The task is to find, among 13 crystals that contain zinc, a crystal with a band gap of 0.80 eV, to within 0.06 eV. Each candidate is calculated separately with LDA in CP2K.

We start from values found in earlier calculations. The following table gives the formation energy for each candidate.

```
candidate     structure  formation energy (eV/atom)
ZnSn5Se6           Cmm2                      -0.248
Mg3Zn5Te6Se2        R3m                      -0.613
CaZnSeS             R3m                      -1.276
ZnCd3Se4             Pm                      -0.554
Ca3ZnO4            Imm2                      -2.697
Mg2Zn2TeS3         Amm2                      -0.973
ZnCd3Se8            R-3                      -0.318
ZnCdHgSe3          Imm2                      -0.456
TiZnPbS4            R3m                      -0.896
ZnSnN2             R-3m                       0.029
Mg6ZnSn          P4/mmm                      -0.044
ZnSn5O6            P4mm                      -1.338
ZnPbTe2            R-3m                      -0.238
```

Earlier results for crystals that contain zinc show that those with a higher formation energy mostly have a smaller band gap. We use this to guide the choice.

The first candidate is Ca3ZnO4, which gives 2.28 eV.

Too high. To bring the value down, we move to a higher formation energy. The next candidate is Mg2Zn2TeS3 with -0.973 eV/atom, and it gives 0.84 eV.

Mg2Zn2TeS3 meets the target with 0.84 eV. The search ends after two runs.